## A search among crystals of space group I-4m2 for a given longitudinal speed of sound

Among 12 crystals of space group I-4m2, one with a longitudinal speed of sound of 7.230 km/s, within 0.200 km/s, is sought. Calculations with LDA in CP2K 2026.2 are run one candidate at a time. Earlier calculations report the volume per atom for all candidates. The values are collected in the following table.

```
candidate  volume per atom (Å³)
AlGa2Sb3                   28.0
In3SbAs2                   29.6
Ge5Pb                      24.2
AlGa2N3                    10.9
AlB2AsP2                   14.6
ScBSe3                     19.4
Al2GaAs2P                  21.5
In3As2P                    26.7
Cd3SeS2                    25.4
GaIn2Sb2P                  28.7
GaIn2Bi2P                  30.4
Cd5Se2S3                   25.6
```

We choose candidates using a trend in earlier results for crystals of space group I-4m2. In these, the longitudinal speed of sound is mostly lower when the volume per atom is larger.

GaIn2Sb2P is the first candidate. It gives 4.138 km/s.

This is under the target. Next is ScBSe3, with a smaller volume per atom of 19.4 Å³. The result is 5.478 km/s.

This is too low, so the next candidate has a smaller volume per atom: AlB2AsP2, with 14.6 Å³. It gives 8.479 km/s.

The search is complete, and it found nothing. Following the search rule, the wanted crystal should have a volume per atom from 14.6 Å³ to 19.4 Å³. Not one of the untried candidates lies in this span. Over three runs, the closest value was 8.479 km/s, for AlB2AsP2.